**ZrSiO4 (I4_1/a): finding the biaxial strain in the (100) plane that gives a wanted minimum optical phonon frequency**

We looked for the biaxial strain in the (100) plane at which the minimum optical phonon frequency of ZrSiO4 (I4_1/a) comes to 192 cm⁻¹, allowing a tolerance of 1 cm⁻¹. Each run used PBEsol in VASP 6.6.1. Calculations are available only at the following settings: -2, -1, 0, +1 and +2 %.

The first run, at 0 %, gives 199 cm⁻¹. That is too high, and one run alone does not show which way to move, so a second run was made at +2 %. It gives 185 cm⁻¹. A straight line through the last two runs reaches the target at about +1.0 %. The nearest available setting is +1 %, which gives 192 cm⁻¹. This is within the tolerance of the target, so the search stops here after three runs.